### Screening films that contain lead for a target work function

To find a crystal among 13 films that contain lead whose work function equals 5.500 eV within 0.050 eV, we calculated the work function candidate by candidate using r2SCAN in the unnamed code.

The following table gives, for each candidate, the mean nearest-neighbour distance known from earlier calculations.

| candidate | crystal structure | film | mean nearest-neighbour distance (Å) |
|---|---|---|---|
| YScPb(100) | I4/mmm | 4.5 Å | 3.0392 |
| La3Pb7(100) | Cmmm | 9.5 Å | 3.2663 |
| MoPb2(0001) | P6_222 | 12.6 Å | 2.8607 |
| Sr8Pb4As6O3(100) | – | 7 Å, Pb at the surface | 2.7005 |
| Pb5Se2O8(010) | – | 15 Å, Se at the surface | 2.1919 |
| AuPdSnPb(11-20) | – | 8 Å, Pb at the surface | 2.7343 |
| Si3Sn2Pb3(11-20) | P3m1 | 6.6 Å | 2.6674 |
| YPb3(111) | Cu3Au type | 8.5 Å | 3.2879 |
| ThPb(11-20) | R-3m | 3.5 Å | 3.2636 |
| RhPb(10-10) | P6/mmm | 6.5 Å | 2.7280 |
| Si9Pb(11-20) | R3m | 7.9 Å | 2.3576 |
| Ba6Pd5Pb4O15(100) | – | 10 Å, Pb at the surface | 2.1870 |
| PbTe(11-20) | NiAs type | 6.7 Å | 3.1821 |

The choice of candidates was guided by earlier results for films that contain lead, in which a larger mean nearest-neighbour distance mostly goes together with a smaller work function.

The search started with Si3Sn2Pb3(11-20), whose work function comes out as 4.343 eV. As the value lies below the target, the search continued with Pb5Se2O8(010), which has a smaller mean nearest-neighbour distance of 2.1919 Å and gives 5.504 eV. This candidate is accordingly the crystal in question, which brought the search to an end.